The aim here is to find the pressure at which MoP (WC type) has a lattice parameter c of 3.1746 Å to within 0.0010 Å. We address this with PBEsol in VASP. Runs are available at 0, 2.5, 5 and 10 GPa and at no other settings.

Our first calculation was done at 10 GPa. It yields 3.1499 Å. The value so far is too low. Since pressure usually shortens the lattice parameters, the next run moved to 5 GPa, which gave 3.1615 Å. Following a straight line through the two most recent runs, we expect the target around -0.6 GPa. At 0 GPa, the nearest available setting, we obtain 3.1740 Å. This is within the tolerance of the target value, so the search ends here after three runs.